Our target is a minimum optical phonon frequency of 123 cm⁻¹, within 5 cm⁻¹, among 13 crystals of the Cu3Au type. The minimum optical phonon frequency is calculated one crystal at a time with PBEsol in the unnamed plane-wave code. For reference, these are the mean nearest-neighbour distances of the candidates from earlier calculations.

| candidate | mean nearest-neighbour distance (Å) |
|---|---|
| TaCo3 | 2.5381 |
| Co3Rh | 2.5227 |
| Ta3Ag | 2.9053 |
| Fe3Pt | 2.5970 |
| Al3Mo | 2.7623 |
| Hf3Ag | 3.0440 |
| Cu3Pd | 2.5837 |
| Al3Rh | 2.7170 |
| Cd3Pd | 2.9426 |
| MnAl3 | 2.6982 |
| Ni3Pd | 2.5364 |
| VRh3 | 2.6553 |
| AlIn3 | 3.2178 |

For crystals of the Cu3Au type, earlier results suggest a simple rule: a larger mean nearest-neighbour distance mostly means a lower minimum optical phonon frequency. We follow it here. First up is Hf3Ag, with a minimum optical phonon frequency of 86 cm⁻¹. Since the result is below the target, we pick Ta3Ag, with a smaller mean nearest-neighbour distance of 2.9053 Å. Result: 121 cm⁻¹. Close enough to 123 cm⁻¹. This crystal is the one we were after.